Using PBE in the unnamed plane-wave code, the maximum atomic spin moment of Fe2SiSn (P-6m2) is calculated at several values of the pressure until it comes to 1.184 μB, within 0.010 μB. The calculations are limited to 0, 3, 6 and 9 GPa, and no other settings are possible.

A first calculation at 0 GPa gives 1.278 μB. Next run: 3 GPa, which gives 1.217 μB. It was chosen because the first run used a setting at one end of the range and gave too high a value, so all remaining candidates lie on one side. A straight line through the last two runs reaches the target at about 4.6 GPa. The nearest available setting is 6 GPa, which gives 1.165 μB. Since 3 GPa and 6 GPa are adjacent settings and the target 1.184 μB lies between their results, the search cannot go further. Neither result is within the tolerance. The closer is 6 GPa, giving 1.165 μB. A linear estimate between the two places the target at roughly 4.9 GPa.